**Finding a crystal with a given formation energy among crystals of space group Cm**

Here the question is which of 15 crystals of space group Cm reaches a formation energy of −2.583 eV/atom within 0.100 eV/atom, answered by calculating one candidate at a time with MACE-MPA-0 in MACE. Earlier calculations provide the volume per atom of each candidate, as given in the table below.

```
candidate,volume per atom (Å³)
GaSn11,27.66
Ge3Sn2Se4S,24.71
Zn2CdSe2S,24.40
ScAlGa4N6,11.93
Al6PN5,12.10
Ta2O5,13.21
Zn3Al2SnO8,11.13
Sc2GeSnO7,13.81
Y3Sc2InN6,13.37
Nb3Si4Ge2C5,12.68
Mg2TiSiO6,10.14
AlGa2In3Sb6,32.84
Al3InSbAs3,26.16
Al2CoPd6,14.63
ScBP2,15.71
```

For crystals of space group Cm, earlier results indicate that the formation energy is mostly higher where the volume per atom is larger. This relation was used to choose candidates.

Calculation starts with Ta2O5, which gives −2.966 eV/atom. Since the value falls short, a candidate with a larger volume per atom comes next. That is ScBP2 (15.71 Å³), which gives −0.547 eV/atom. Joining the last two results by a straight line gives an estimated volume per atom of about 13.61 Å³, and Sc2GeSnO7, with 13.81 Å³, is the closest candidate left. Its result is −2.621 eV/atom. This matches −2.583 eV/atom within the tolerance, and the search ends with this crystal.